Goal: find the biaxial strain in the (001) plane at which the strain normal to the plane of Ta3Nb3Si4 (Amm2) reaches 1.416 %, within 0.100 %. Calculations with PET-OMat-S in UPET. The grid of settings is fixed at -1.6, -0.8, +0.8 and +1.6 %, so every run has to use one of these.

The starting run, at +0.8 %, yields -0.634 %. Current result: too low. Because a crystal that is stretched in a plane usually gets thinner across it, -0.8 % is the setting to try next. The run gives 0.668 %. Drawing a line through the last two results gives about -1.72 %. At -1.6 % the result is 1.375 %. This is within tolerance of the target, so the search ends.